Which pressure yields the wanted density in ZrGeO4 (I-4m2)

The goal is the pressure at which ZrGeO4 (I-4m2) has a density of 5.037 g/cm³, to within 0.010 g/cm³. Each run uses PET-OMat-S in UPET. The choice of setting is limited to 0, 2, 4, 6 and 8 GPa.

The first run, at 0 GPa, gives 4.918 g/cm³. Current value: too low. Because pressure raises the density, we move to 4 GPa. Result: 5.031 g/cm³. Close enough to the target of 5.037 g/cm³. The search ends after two runs.